Searching crystals that contain tellurium for a target band gap

In this example we search 15 crystals that contain tellurium for a band gap of 2.05 eV, allowing 0.07 eV, and we calculate the band gap of one candidate at a time with PBE0@PBE in GPAW. All crystal structures had first been relaxed with PBEsol, and the calculations were then carried out on those structures.

We already know the mean atomic mass of all the candidates, and it is given in the following table.

```
candidate,structure,mean atomic mass (u)
Mg2Zn6TeSeS6,Cm,52.49
In2Te3,P6_1,122.49
Cd3TeS2,Cmc2_1,88.16
Cd4HgTe5,I-4,128.82
MgZnCd2Te4,P222_1,103.11
CdTeO4,Pmn2_1,50.67
Mg2Zn4Te3S3,P3m1,65.76
GaTlTeSe,P4/mbm,120.17
Mg2ZnCdTe4,P3m1,92.10
K2Te,antifluorite,68.60
Zn3BeTe4,P3m1,89.44
Mg5HgTe5S,Cm,82.68
Mg3Cd3Te5Se,Cm,93.93
ZnCdSiTe4,Ama2,102.33
Zn6Te5Se,P-4m2,92.44
```

Our choice is guided by earlier results for crystals that contain tellurium, in which a higher mean atomic mass mostly went along with a smaller band gap.

Beginning with CdTeO4, we find a band gap of 3.55 eV. As the last result is too high, we pick MgZnCd2Te4, whose mean atomic mass of 103.11 u is higher, and find 2.74 eV. Since the result is too high, Cd4HgTe5 comes next. Its mean atomic mass of 128.82 u is higher. The calculation gives 1.77 eV. If we draw a straight line through the last two results, the target falls at a mean atomic mass of roughly 121.40 u. The closest remaining candidate is In2Te3, at 122.49 u, which yields 2.07 eV. Since this is within the tolerance of the target, this crystal is the one we were looking for.